Selection by quasiparticle mass enhancement from crystals of four elements

Candidates are taken from 15 crystals of four elements and calculated one by one with w2dynamics at the PBEsol+DMFT level, until one has a quasiparticle mass enhancement within 0.03 of 1.77. All structures had been relaxed beforehand using r2SCAN. The DMFT results are for the paramagnetic state at 600 K. The maximum lasting d-shell moment of each candidate is known from earlier calculations:

```
candidate   structure  max. lasting moment of a d shell (μB)
Ta2V2CN          P3m1                                  0.187
Zr2V2SeS7          Cm                                  0.969
Nb4AlSiN2       P-6m2                                  0.094
WMoSi2C4         P3m1                                  0.201
TaNbVN3           P-6                                  0.130
TiAlWMo          P4mm                                  0.109
InNi4Sn2Sb     I4/mmm                                  0.083
ZrHfTiN3         P3m1                                  0.114
HfTaVC3          Imm2                                  0.253
Ta2NbCN2           Pm                                  0.066
Sr2NiCuSb2      P-6m2                                  0.304
Ba2TiRuO6      P4/mmm                                  0.996
Nb2V2CN3         P3m1                                  0.228
CoNi2RuSi8       R-3m                                  0.027
TiPtSiGe       Pmn2_1                                  0.129
```

For crystals of four elements, earlier results indicate that the quasiparticle mass enhancement is mostly larger where the maximum lasting d-shell moment is larger. Candidates are selected accordingly.

The search starts with ZrHfTiN3, which gives 1.10. The value is too low. Zr2V2SeS7, whose maximum lasting d-shell moment is larger at 0.969 μB, is calculated next and gives 1.91. Since the value is above the target, Sr2NiCuSb2 is chosen for its smaller maximum lasting d-shell moment (0.304 μB). Result: 1.78. The crystal sought has been found, after three runs.